The question was at which strain along [001] under uniaxial stress the density of states near the Fermi level of TiVO4 (Cmmm) reached 0.49 states/eV per atom, within 0.01 states/eV per atom. I answered it with calculations using PBE in Quantum ESPRESSO 7.5. Runs were possible at 0, +1.5, +3 and +4.5 % and at no other settings.

At +1.5 %, the first result was 0.56 states/eV per atom.

The value was above the target, but a single run gave no direction, so I tried +4.5 % as well. That gave 0.64 states/eV per atom.

The last two runs, joined by a straight line, pointed to about -1.1 %. The closest setting I could use was 0 %, and it gave 0.49 states/eV per atom.

Since that was close enough to 0.49 states/eV per atom, no further runs were needed.

Here are all the runs described above, in the order I ran them:

| strain (%) | DOS within 0.2 eV of the Fermi level (states/eV per atom) |
|---|---|
| 1.5 | 0.56 |
| 4.5 | 0.64 |
| 0 | 0.49 |